## Finding the share of Si replaced by Ge that gives Si (diamond) a chosen mean nearest-neighbour distance

Here we search for the share of Si replaced by Ge that gives Si (diamond) a mean nearest-neighbour distance of 2.410 Å, to within 0.005 Å. The calculations are done with Tersoff, using LAMMPS 22 Jul 2025. Only the following settings are open to us for calculations: 0, 25, 62.5, 87.5 and 100 %. Any answer must come from one of these.

As a starting point we choose 87.5 %, and the calculation gives 2.425 Å.

The result is higher than we want, but one run cannot tell us the direction to take. We therefore make a second run at 25 %, which gives 2.367 Å.

The last two runs define a straight line, and that line reaches the target near 71 %. The closest setting on offer is 62.5 %. It gives 2.408 Å.

This is within the tolerance, so we stop. In total the search needed three runs.